Which of 11 crystals of space group C2/m that contain oxygen has a band gap of 2.68 eV, within 0.10 eV? The band gap is calculated with G0W0@r2SCAN in VASP, one candidate at a time. The crystal structures were relaxed beforehand with HSE06, a different method from the one used for these values. Below, the known mean atomic mass of each candidate is listed:

| candidate | mean atomic mass (u) |
|---|---|
| LaInAu2O4 | 89.0 |
| LaAlAu2O4 | 78.0 |
| La2ScGaO6 | 48.8 |
| La2ScAlO6 | 44.6 |
| La2ScInO6 | 53.4 |
| LaScAu2O4 | 80.2 |
| Mg2SiGeO6 | 24.5 |
| Y2ScCu3O6 | 42.5 |
| LaGaAu2O4 | 83.3 |
| YSc2Cu3O6 | 38.8 |
| Ti3Pb2O8 | 52.8 |

To pick the next candidate, we use a trend seen in earlier results for crystals of space group C2/m that contain oxygen: a higher mean atomic mass mostly comes with a smaller band gap. The first candidate is La2ScInO6, with a band gap of 5.90 eV. That is too high, so the next candidate should have a higher mean atomic mass: LaInAu2O4, with 89.0 u. It gives 2.73 eV. This crystal matches the target of 2.68 eV within the tolerance, so it is the one we were looking for.